Which strain along [11-20] under uniaxial stress gives Ga3InSe4 (P3m1) a minimum direct gap of 1.98 eV, within 0.01 eV? This is found by calculation, with PBE0@PBE in GPAW. Before these calculations, each structure was relaxed using PBE+D3(BJ). The available settings are -1.5, -0.75, 0, +0.75 and +1.5 %, and no others.

The first run, at 0 %, gives 1.91 eV.

This falls short, but a single run gives no direction. A second run, at -1.5 %, gives 2.05 eV.

The last two runs, joined by a straight line, point to about -0.75 %. The run is made at -0.75 %, the nearest setting, and gives 1.98 eV.

This is close enough, and the search ends.